Goal: find the biaxial strain in the (0001) plane that brings the strain normal to the plane of BN (P6_3/mmc) to 0.16 %, give or take 0.02 %. Method: rev-vdW-DF2, code: VASP. Only -1, -0.5, +0.5 and +1 % are available as settings for a run.

We start at -0.5 % and get -0.07 %. Too low, but one point says nothing about the direction. A second run at -1 % gives -0.16 %. A linear estimate from the last two runs points to about +0.78 %. We run at the closest available setting, +1 %, and get 0.17 %. This is within the tolerance, and the search is complete after three runs.